The target is a minimum direct gap of 2.993 eV ± 0.100 eV. Among 13 crystals that contain germanium, candidates are calculated one by one using PBE (Quantum ESPRESSO). Geometries were taken from a preceding PBEsol relaxation.

The following table lists the known mean atomic mass of each candidate.

| candidate | structure | mean atomic mass (u) |
|---|---|---|
| HfGeO4 | I-4m2 | 52.52 |
| Ba3Ge2 | P4_32_12 | 111.45 |
| Si3GeO8 | Pmmm | 23.74 |
| ZrHfGe2O8 | P422 | 45.25 |
| Ge2N2O | Cmc2_1 | 37.85 |
| Si3Ge | P-4m2 | 39.22 |
| SiGeO4 | P2_1 | 27.45 |
| Si3GeSn2 | I-4m2 | 65.72 |
| SiGe | zinc blende | 50.36 |
| SiGeSn2O6 | R3 | 43.41 |
| Ge2TeS | Cm | 76.23 |
| Si9Ge | I-4m2 | 32.54 |
| Ge3Sn3N8 | Imm2 | 49.01 |

Earlier results for crystals that contain germanium show that a higher mean atomic mass mostly accompanies a smaller minimum direct gap. This trend guides the choice of candidates.

For SiGe, the first candidate, the calculated minimum direct gap is 1.565 eV.

The result is too low. Next is a crystal with a lower mean atomic mass: SiGeO4, with 27.45 u. It gives 4.228 eV.

A linear estimate in mean atomic mass gives about 38.07 u. The best match left is Ge2N2O (37.85 u), with 2.964 eV.

This crystal meets the criterion. The search ends after three runs.